Biaxial strain in the (001) plane needed for a given minimum direct gap in Ga4TeSe3 (P2/m)

This search varies the biaxial strain in the (001) plane for Ga4TeSe3 (P2/m). The target is a minimum direct gap of 0.3 eV, give or take 0.1 eV. The calculations use r2SCAN+D3(BJ) in VASP. Runs are possible only at 0, +1.5, +3 and +4.5 %.

First run: at 0 %, the value is 1.1 eV. The first run sat at the edge of the available settings. Its value came out too high. All remaining candidates lie on one side, and +3 % is next. It yields 0.6 eV. A straight line through the two latest points suggests +4.8 %. Running at +4.5 %, as close as the settings allow, gives 0.3 eV. This falls within the tolerance of the target value, 0.3 eV. The search ends after three runs.

The table below lists all runs in the order they were made.

```
strain (%)	minimum direct gap (eV)
0	1.1
3	0.6
4.5	0.3
```